Problem: find the biaxial strain in the (001) plane for which the calculated strain normal to the plane of HfGeO4 (Cmmm) lies within 0.2 % of 1.1 %. Method: SevenNet-l3i5, in SevenNet. Only the following settings are available for runs: -3, -1.5, +1.5 and +3 %.

We begin at -3 % and obtain 2.3 %. At this stage the value is too high. Physics helps with the next step: a crystal that is stretched in a plane usually gets thinner across it. We therefore choose -1.5 %, which gives 1.1 %. That is within the tolerance, and the search is complete.